**Search among crystals of four elements for a target band gap**

Our aim was to identify, among 12 crystals of four elements, a crystal with a band gap of 3.195 eV to within 0.200 eV. Each candidate's band gap was calculated in turn with PBEsol in CP2K 2026.2. All calculations start from structures that had previously been relaxed with PBE.

For each candidate we already had the mean atomic mass, as shown in the following table.

```
candidate   structure  mean atomic mass (u)
Mg2SiGeO6          R3                 24.53
HfTiCrN3         P3m1                 53.40
YSc2InN4          R3m                 43.71
Ti2SiSnO8       I-4m2                 30.88
LaYNb2O8           C2                 45.13
ZnNiSi2O6        C2/c                 27.62
CdAu2Ru2Ge      P-6m2                130.19
AlGaBN3          P3m1                 24.92
Mg2Zn2AgAu      P-6m2                 80.70
Sr2LiInSb2     Pmn2_1                 90.09
HfNbCrN3         I4mm                 60.90
MgZrAl2O6         R32                 26.55
```

Earlier results for crystals of four elements show that those with a higher mean atomic mass mostly have a smaller band gap, and this was used to guide the choice of candidates.

Our starting point was Ti2SiSnO8, for which the calculation gave 2.239 eV.

With the value below the target, we moved to Mg2SiGeO6, whose mean atomic mass of 24.53 u is lower, and found 4.216 eV.

Following a straight line through the previous two results, we looked for a mean atomic mass near 27.81 u. The best match left was ZnNiSi2O6, with 27.62 u, and it gave 1.410 eV.

This is too low, so we turned next to a crystal with a lower mean atomic mass, namely AlGaBN3, whose mean atomic mass is 24.92 u. It gave 3.092 eV.

That matches the target of 3.195 eV, and the search was complete.